Task: find the share of As replaced by Sb at which Ga5InAs3P3 (Pm) has a lattice parameter a of 6.99 Å (tolerance 0.01 Å). Calculations are run with PET-OMat-S in UPET 0.3.1. The available settings are limited to 0, 33.3, 66.7 and 100 %.

Run 1, at 33.3 %: 7.10 Å.

The value is above the target. A second run at 0 % is made to find the direction and gives 6.99 Å. This meets the target of 6.99 Å within the tolerance. No further runs were made.